Share of C replaced by Ge required for a target density of SiC (P6_3mc)

The share of C replaced by Ge is sought at which SiC (P6_3mc) has a density of 3.408 g/cm³ within 0.040 g/cm³. Each run is an r2SCAN calculation in the unnamed code. Runs can be performed at 0, 25, 50, 75 and 100 % and at no other setting.

The search begins at 0 %, giving 3.222 g/cm³. The first run sat at one end of the settings and fell short of the target. Only one side is left to search, so 50 % comes next, with 3.835 g/cm³. A linear estimate from the last two runs puts the target near 15 %. The closest setting available is 25 %, which gives 3.429 g/cm³. This meets the target within the tolerance, and no further runs are needed.